This entry determines the biaxial strain in the (0001) plane at which the volume per atom of Zn4S3O (P3m1) reaches 17.708 Å³, within 0.050 Å³, using MACE-MPA-0 calculations in MACE 0.3.16. The data cover the settings -2, -1, 0, +1 and +2 % and no others.

The search begins at 0 %, with a result of 18.189 Å³. At this point the value is too high. From physics, stretching a crystal usually gives it more volume, so -1 % comes next, with a result of 17.954 Å³. The last two runs, joined by a straight line, point to roughly -2.0 %. -2 % is the closest setting available and yields 17.716 Å³. The search is complete after three runs, since the result lies within the tolerance.

The runs described above are listed below in the order in which they were made.

```json
[
  {"strain (%)": 0, "volume per atom (Å³)": 18.189},
  {"strain (%)": -1, "volume per atom (Å³)": 17.954},
  {"strain (%)": -2, "volume per atom (Å³)": 17.716}
]
```